The task is to find the pressure that brings the density of MgZnSe2 (R3m) to 4.577 g/cm³, within 0.020 g/cm³, with PET-OMAD-S calculations in UPET. Calculations are available only at 0, 1.5, 3, 4.5 and 6 GPa.

The search starts at 3 GPa, which gives 4.466 g/cm³.

Since pressure raises the density and the present value is too low, 4.5 GPa is the natural next setting. It yields 4.565 g/cm³. With this value inside the tolerance, no further runs are needed.